I looked for the biaxial strain in the (001) plane that brings the density of InAlSb2 (P-4m2) to 5.059 g/cm³, within 0.007 g/cm³, using PET-OMAD-S in UPET and trying one setting after another. I should add that I can only run the calculations at -2.25, -1.5, -0.75 and 0 % and at nothing in between.

The first setting was -2.25 %, with a result of 5.152 g/cm³. Since the value was too high and stretching a crystal usually lowers its density, the sensible next step was -1.5 %. It gave 5.117 g/cm³. On a straight line through the previous two points the target falls at about -0.26 %. Taking the nearest setting, 0 %, gave 5.043 g/cm³. I then tried -0.75 %, between -1.5 % and 0 %, since the target lies between the results at those two settings. The result was 5.079 g/cm³. The search ended without a match. The target of 5.059 g/cm³ lies between the results for the neighbouring settings -0.75 % and 0 %, but neither comes within the tolerance. 0 % is the closer one, giving 5.043 g/cm³. Interpolating linearly between the two, the target would be reached at about -0.33 %.